# Setting the electron affinity of Ga2AsP (P-4m2) by thickness of a film with (100) faces

At which thickness of a film with (100) faces does the electron affinity of Ga2AsP (P-4m2) reach 4.96 eV, within 0.04 eV? Calculations with PBEsol in VASP are used to find out. For this, the options are 5.9, 9.8, 13.7 and 17.7 Å, with nothing outside that list.

Run one is at 9.8 Å and comes out at 4.35 eV. The result falls short of the target. To see which way to go, a second run at 17.7 Å follows, giving 4.22 eV. That step went the wrong way. At 5.9 Å, on the other side, the result is 4.97 eV. That is within tolerance of the target, so the search stops here after three runs.